Here is the search for a transverse speed of sound of 2.865 km/s, within 0.040 km/s, among 15 crystals of space group Pmm2 that contain copper. The transverse speed of sound was calculated for one candidate at a time, with PET-OMat-S in UPET.

The candidates' mean nearest-neighbour distances, from calculations done earlier, are set out in this table:

```
candidate,mean nearest-neighbour distance (Å)
HfTiCuP3,2.533
In2Ni3Cu3Sb2,2.522
Co4Ni5Cu3,2.478
Cu2AgRh,2.643
Cu4Ag3Rh,2.643
Ni3Cu3Sb2,2.610
CoCu2RhIr2,2.578
CoCu3,2.493
Ni2Cu3AgSn2,2.673
Co2NiCu,2.477
Co3Ni2Cu3,2.479
Cu4AuPd3,2.622
NiCu5Sn2,2.609
NiCuAuPt,2.646
CoCuAg2,2.677
```

Within crystals of space group Pmm2 that contain copper, earlier results point to a lower transverse speed of sound for those with a larger mean nearest-neighbour distance in most cases, so I used that as a guide.

HfTiCuP3 was calculated first and gave a transverse speed of sound of 1.995 km/s. The value falls short, which calls for a smaller mean nearest-neighbour distance. Co2NiCu, with 2.477 Å, gave 2.888 km/s. This crystal fits the target, so no further candidates needed checking.